### Which of the crystals of two elements has the required Debye temperature

Our task is to find, among 12 crystals of two elements, a crystal whose Debye temperature equals 760.06 K within 20.00 K. Calculations with MACE-MPA-0 in MACE 0.3.16 are carried out for one candidate at a time.

Earlier work has established the mean nearest-neighbour distance of all candidates. The values are as follows.

| candidate | structure | mean nearest-neighbour distance (Å) |
|---|---|---|
| Ni3Pd | P-6m2 | 2.50 |
| NiTc3 | Cu3Au type | 2.67 |
| WB4 | Immm | 1.90 |
| NbMo | P2/m | 2.75 |
| Mg2Pt | antifluorite | 2.71 |
| Co5Pd2 | C2/m | 2.48 |
| Al3Cu | Cu3Au type | 2.77 |
| ScAl2 | cubic Laves | 2.84 |
| Cu3Pt | Cu3Au type | 2.64 |
| CdTe | NiAs type | 3.07 |
| Cu3Pd | Cu3Au type | 2.63 |
| PbTe | rock salt | 3.28 |

Earlier results for crystals of two elements show that those with a larger mean nearest-neighbour distance mostly have a lower Debye temperature. This guides the choice of the next candidate. We begin with Co5Pd2, for which the calculation gives 411.34 K. Since the value is too low, the next candidate should have a smaller mean nearest-neighbour distance. We choose WB4 (1.90 Å), which gives 753.88 K. The target is met by WB4, at 753.88 K. In all, two runs were needed.